The task is to find, among 10 crystals that contain sodium, a crystal with an effective electron mass of 0.17 mₑ, within 0.02 mₑ. We calculate the effective electron mass for one candidate after another, with PBEsol in VASP 6.6.1.

The table below summarizes the band gap of each candidate, taken from earlier calculations.

| candidate | structure | band gap (eV) |
|---|---|---|
| KNaSb2O6 | R3 | 2.7 |
| KNa3In4Te8 | P422 | 0.6 |
| NaCNO | R3m | 4.4 |
| NaGaSe2 | I4/mcm | 1.6 |
| NaZn2TlF6 | Pmm2 | 3.7 |
| Na6LiAgS4 | C2/m | 2.3 |
| CsKNaAlH6 | F-43m | 2.1 |
| Na2BeSnSe4 | I-42m | 0.3 |
| Na2ScInO4 | P-3m1 | 1.3 |
| NaCuH2Se2 | C2 | 1.9 |

For crystals that contain sodium, earlier results suggest a simple trend: the band gap and the effective electron mass tend to rise together, so a larger band gap mostly means a larger effective electron mass. We let this trend guide the search. We start the search with NaCuH2Se2 and obtain 0.41 mₑ. Since the value is too high, the next candidate should have a smaller band gap. We take Na2BeSnSe4, with 0.3 eV, which gives 0.17 mₑ. Since this falls within the tolerance, this crystal is the answer, found after two runs.